Which of 15 crystals that contain germanium has a band gap of 4.1 eV, within 0.1 eV? This is answered by calculating the band gap of one candidate at a time, with PBEsol in CP2K. The geometries were not relaxed with the method used for the values here, but with PBE. The table below lists the mean atomic mass of each candidate, which was known before the search began.

| candidate | structure | mean atomic mass (u) |
|---|---|---|
| Hf4SiGeSn2O16 | Pmmm | 54.5 |
| YInSiGeO7 | P1 | 37.9 |
| HfGeO4 | Cmmm | 52.5 |
| SiGeO4 | C222_1 | 27.5 |
| Pt4SiGe3 | Pm | 128.3 |
| TiPdGe | P-62m | 75.6 |
| SiGeSnO6 | P2 | 35.0 |
| Rh6GePb | P-6m2 | 112.2 |
| Ge2Sn3O10 | Cmmm | 44.1 |
| Si2GeC | Pm | 35.2 |
| TiNbGe4 | F222 | 71.9 |
| Si8Ge7C | Pm | 46.6 |
| SrGeTeS6 | P312 | 53.4 |
| TiGe3O8 | Pmmm | 32.8 |
| SiGe3O8 | C2 | 31.2 |

Within crystals that contain germanium, previous results show an opposite trend between the two properties: as the mean atomic mass increases, the band gap mostly decreases. The next candidate is chosen with this in mind. First, Si8Ge7C is calculated. Its band gap is 0.0 eV. Too low, so the next choice is SiGeO4, whose mean atomic mass is lower (27.5 u). The result is 4.1 eV. The search stops here, since this crystal is the one that was looked for.